Which of 11 crystals of three elements has a mean nearest-neighbour distance of 2.4257 Å, within 0.0500 Å? We calculate the mean nearest-neighbour distance with MACE-MPA-0 in MACE, one candidate at a time. We already have the mean atomic mass for all the candidates, as listed here.

```
candidate          mean atomic mass (u)
In4Si3O12 (I-43d)                 38.71
Ta2Co9Mo (R3m)                    82.35
TiNiSi4 (P4/mmm)                  36.48
CaTa2Pb2 (P4/nmm)                163.28
MgZnO2 (Pmc2_1)                   30.42
Ta2CN (P4/mmm)                    96.98
MnNi9Pt2 (P4/mmm)                 81.11
LaScN2 (P4/mmm)                   52.97
InTlBi2 (P4/mmm)                 184.29
ZnSiBi2 (P4/mmm)                 127.86
Cu2GeSe3 (Cm)                     72.77
```

For crystals of three elements, earlier results suggest that a higher mean atomic mass usually goes with a larger mean nearest-neighbour distance. This helps us decide which candidate to try.

The first candidate is Ta2Co9Mo, and its mean nearest-neighbour distance comes out as 2.4942 Å.

To bring the value down toward the target, we try Cu2GeSe3, with a lower mean atomic mass of 72.77 u. The result is 2.3942 Å.

We are now close enough to the target of 2.4257 Å, and this crystal is the one we wanted.